Here the minimum direct gap of AlAs (wurtzite) should come out at 1.08 eV, within 0.03 eV. The unknown is the biaxial strain in the (0001) plane. We search for it with PBE runs in VASP. We can only run the calculations at 0, +1, +2 and +3 %.

Run one, at 0 %, returns 1.68 eV. Starting at an extreme setting gave a value that was too high. Only one direction is now open. The next run uses +2 % and returns 1.30 eV. Fit a straight line to the last two points. It meets the target at about +3.2 %. So the next run is at +3 %, the nearest setting, and gives 1.07 eV. The result falls within the tolerance. No further runs are needed.